Using PW91 in Quantum ESPRESSO, the band gap was calculated for one candidate at a time, to find which of 8 crystals that contain lanthanum reaches 0.670 eV, within 0.100 eV. Structures were relaxed with PBE first, and the properties were then calculated on those fixed structures with a different method.

The candidates are listed below together with their mean atomic mass, which was already available.

```json
[
  {"candidate": "La4S3N2 (Pnnm)", "mean atomic mass (u)": 75.5},
  {"candidate": "LaSc2BO6 (R32)", "mean atomic mass (u)": 33.6},
  {"candidate": "LaLuAl2O6 (I-42m)", "mean atomic mass (u)": 46.4},
  {"candidate": "La3NbO7 (Cmcm)", "mean atomic mass (u)": 56.5},
  {"candidate": "BaLa3Sb3S (P-6m2)", "mean atomic mass (u)": 118.9},
  {"candidate": "La2I3Br3 (P-6)", "mean atomic mass (u)": 112.3},
  {"candidate": "LaBi2 (Cmce)", "mean atomic mass (u)": 185.6},
  {"candidate": "LaScAl2O6 (P-3m1)", "mean atomic mass (u)": 33.4}
]
```

Among crystals that contain lanthanum, a higher mean atomic mass has mostly gone with a smaller band gap in earlier results, and the search uses this.

The search begins with LaLuAl2O6, which gives 3.956 eV. That is too high, so a crystal with a higher mean atomic mass comes next: LaBi2, with a mean atomic mass of 185.6 u. It gives 0.000 eV. The value falls short, which points to a crystal with a lower mean atomic mass. Next is BaLa3Sb3S (118.9 u), giving 0.556 eV. A linear estimate from the last two results points to a mean atomic mass near 105.2 u. The closest remaining candidate is La2I3Br3, at 112.3 u, which yields 2.616 eV. Result: none. Judging by the results so far and the search rule, the mean atomic mass of the wanted crystal should be between 112.3 u and 118.9 u. No candidate left to try has a mean atomic mass in that range. The best result, 0.556 eV, belongs to BaLa3Sb3S.